# Finding the strain along [0001] under uniaxial stress that gives BaAlSiH (P3m1) a target volume per atom

For BaAlSiH (P3m1), we search for the strain along [0001] under uniaxial stress that gives a volume per atom of 20.931 Å³ within 0.020 Å³, using PET-MAD-S 1.6 in UPET. The data set contains runs at -2.4, -1.6, -0.8 and 0 % only.

A first run at 0 % returns 21.158 Å³.

So far the result is too high. Because stretching a crystal usually gives it more volume, the next run uses −1.6 % and obtains 20.944 Å³.

This value falls within the tolerance of the target, so the search ends here after two runs.